**A screen of crystals that contain aluminium for a chosen formation energy**

The question was which of 10 crystals that contain aluminium had a formation energy of −0.50 eV/atom, within 0.02 eV/atom. We calculated the formation energy one candidate at a time, with PBEsol in VASP 6.6.1. Earlier calculations gave the volume per atom of each candidate. The table lists them.

| candidate | volume per atom (Å³) |
|---|---|
| Al3GaAs2N2 (Fmm2) | 15.83 |
| Al4CuRh (Cmmm) | 16.30 |
| AlB2BiO6 (C2) | 14.09 |
| AlPb2PS6 (Fm-3m) | 19.59 |
| AlB4P4N (R3m) | 11.52 |
| Al3In2As3P2 (R3m) | 23.86 |
| TiAl5 (C2/m) | 16.06 |
| TiAl8Pt3 (C222) | 16.48 |
| AlInSbAs (Ima2) | 28.54 |
| Nb3Al7Ru2 (Fmmm) | 15.29 |

We relied on a trend seen in crystals that contain aluminium. Where the volume per atom was larger, the formation energy was mostly higher too. The next candidate was picked on that basis. The first candidate was AlB2BiO6. Its formation energy came out as −2.35 eV/atom. Too low. The next candidate needed a larger volume per atom. Al3In2As3P2 had 23.86 Å³ and gave −0.35 eV/atom. Too high. The next candidate needed a smaller volume per atom. TiAl8Pt3 had 16.48 Å³ and gave −0.50 eV/atom. This was the crystal we were looking for. The search stopped.